## Screening sheets that contain niobium for a target ionisation energy

We searched among 12 sheets that contain niobium for one with an ionisation energy of 5.51 eV, within 0.02 eV, calculating the ionisation energy with PBEsol in VASP for one candidate at a time. Values of the mean nearest-neighbour distance for all candidates are available from earlier calculations and are listed below.

| candidate | mean nearest-neighbour distance (Å) |
|---|---|
| NbHgSeS2 | 2.334 |
| NbReWS6 | 2.392 |
| NbS2I2 | 2.467 |
| NbS2Br2 | 2.378 |
| Nb2MoSe3S3 | 2.469 |
| NbS2Cl2 | 2.313 |
| TaNbSe2S2I4 | 2.533 |
| NbSeSBr2 | 2.441 |
| NbBiSe2S2 | 2.516 |
| NbSeSI2 | 2.531 |
| NbIBrO | 2.286 |
| Nb2WSe6 | 2.557 |

For sheets that contain niobium, a larger mean nearest-neighbour distance has mostly been found alongside a lower ionisation energy in earlier results, which informed the order in which candidates were examined.

The initial calculation, for NbS2Cl2, gives 5.59 eV.

This is above the target, so we turned to a crystal with a larger mean nearest-neighbour distance, namely NbHgSeS2 (2.334 Å), which gives 5.99 eV.

Contrary to the rule of thumb, the result for NbHgSeS2 moved away from the target, indicating that the mean nearest-neighbour distance is not the sole factor, and the search continued with the remaining candidates. As the value lies above the target, the search continued with NbBiSe2S2, which has a larger mean nearest-neighbour distance of 2.516 Å and gives 5.50 eV.

This candidate is accordingly the crystal in question, which brought the search to an end.